For MgSiN2 (Pna2_1), the thickness of a film with (100) faces is sought that yields a surface energy of 1.843 J/m², with a tolerance of 0.002 J/m². Answers are obtained from PBE calculations carried out with GPAW. Calculations could be carried out only at 5.3, 8, 10.6 and 13.3 Å.

The search starts at 5.3 Å and returns 1.688 J/m².

A result that is too low at the outermost setting leaves only one direction open. The subsequent run therefore used 10.6 Å, for which the value was 1.844 J/m².

The value thus meets the target of 1.843 J/m² within the stated tolerance, and the search ends here after two runs.